**Searching among crystals that contain scandium for a given formation energy**

We search 15 crystals that contain scandium for a formation energy of -1.96 eV/atom, allowing a deviation of 0.10 eV/atom. The calculations, one candidate at a time, use LDA in SIESTA 5.4.2.

Before starting, we gather the mean nearest-neighbour distance of each candidate from earlier calculations in the following table.

```
candidate           mean nearest-neighbour distance (Å)
ScInO3 (I4/mcm)                                  2.0901
YScAl2N4 (C2/m)                                  2.0950
Sc3AlN (Pm-3m)                                   2.3479
Mg2ScTa (Pmm2)                                   2.8526
ScGaO3 (I4/mcm)                                  1.9530
Sc2GaInSe6 (R3)                                  2.6073
ScAuIN (R3m)                                     2.4459
NaScS2 (R-3m)                                    2.6138
ScBN2 (P-6m2)                                    1.8314
Sc2TaNbO8 (Immm)                                 1.9785
Sc2InN3 (P2_1/m)                                 2.2072
ScZr2Ru3P3 (Amm2)                                2.5107
Sc2AlGaInN5 (Imm2)                               2.1209
Sc2HfNbAg4 (Pmm2)                                2.8450
ScGaInN3 (P3m1)                                  2.1935
```

Among crystals that contain scandium, earlier results show that the formation energy is mostly higher when the mean nearest-neighbour distance is larger, which gives us a sensible order in which to test the candidates.

The first candidate is Sc2InN3, and the calculation gives -1.76 eV/atom. Since we are above the target, the next candidate should have a smaller mean nearest-neighbour distance. We choose Sc2AlGaInN5, whose mean nearest-neighbour distance is 2.1209 Å, and get -1.46 eV/atom. Contrary to the rule of thumb, Sc2AlGaInN5 takes us further from the target. Clearly the mean nearest-neighbour distance does not decide everything, and the search goes on. Because the value is above the target, we look for a smaller mean nearest-neighbour distance and take ScGaO3 (1.9530 Å). Its result is -2.90 eV/atom. A straight line through the last two results puts the target at a mean nearest-neighbour distance of about 2.0626 Å. Nearest remaining: ScInO3 (2.0901 Å), which gives -2.42 eV/atom. Too low. A crystal with a larger mean nearest-neighbour distance should bring us closer, so we try YScAl2N4 with 2.0950 Å, which gives -1.97 eV/atom. That makes this crystal the one sought, and no further candidates need to be checked.